This section describes a search among 16 crystals that contain carbon for a minimum direct gap of 5.8 eV, with a tolerance of 0.2 eV. Calculations are performed with PBE in ABINIT 10.8.3, one candidate at a time. The geometries are those obtained from an earlier relaxation with PBEsol.

For all candidates, the mean atomic mass is available in advance, as listed below.

```
candidate    structure  mean atomic mass (u)
TiC        zinc blende                  29.9
SiC           wurtzite                  20.0
SiCO4            F-43m                  17.3
SiC                R3m                  20.0
HfHgCO            P3m1                 101.8
NbGaC2          P6_3mc                  46.7
Si4SnC5          I-4m2                  29.1
ZnCO3             R-3c                  25.1
ZrHfC2O8         I-4m2                  35.1
MgCO3             R-3c                  16.9
HfSiC2          P6_3mc                  57.6
ZrSiC2             R3m                  35.8
SnC           wurtzite                  65.4
SiC        zinc blende                  20.0
HfSi4C5           P3m1                  35.1
Si4SnC5            R3m                  29.1
```

In earlier results for crystals that contain carbon, the minimum direct gap is mostly smaller when the mean atomic mass is higher. The selection of candidates is based on this.

For ZnCO3, the first candidate, the calculated minimum direct gap is 4.7 eV. A lower mean atomic mass is sought in the next candidate because the last result lies below the target. This leads to MgCO3, with 16.9 u, which gives 5.7 eV. This is within the tolerance around the target of 5.8 eV, so this crystal is the one sought. The search is ended after two runs.